Finding the share of Cu replaced by Ag that gives MgCu2 (cubic Laves) a prescribed volume per atom

The question to be answered is at which share of Cu replaced by Ag the volume per atom of MgCu2 (cubic Laves) reaches 16.27 Å³, within 0.30 Å³. It is answered by calculations with WC in SIESTA. The settings at which a calculation may be performed are restricted to 0, 25, 50, 75 and 100 %.

A starting value of 17.69 Å³ is obtained at 75 %. As the result lies too high and one run gives no direction, a second calculation is carried out at 25 %. It yields 15.20 Å³. The linear estimate from the last two runs is about 46 %. Since 50 % is the nearest available setting, it is chosen, and it gives 16.42 Å³. This value is accepted, as it lies within the tolerance of the target.

The table below lists the runs described above, in the order in which they were performed.

| share replaced (%) | volume per atom (Å³) |
|---|---|
| 75 | 17.69 |
| 25 | 15.20 |
| 50 | 16.42 |